We're searching for the biaxial strain in the (10-10) plane that gives CaSnB2O6 (R-3) a minimum direct gap of 3.965 eV, plus or minus 0.005 eV, by running PBE in CP2K at several settings. Runs exist for -1.5, -1, -0.5 and 0 %. Those are the only settings we can pick from.

So first we try 0 %. That gives 3.902 eV. So the opening run was at the edge of the range, and it gave too low a value. There is no room to go further out, which means every remaining candidate is on one side. We take -1 % next and get 3.967 eV. Since this is within the tolerance of the target value, there is no need for another run.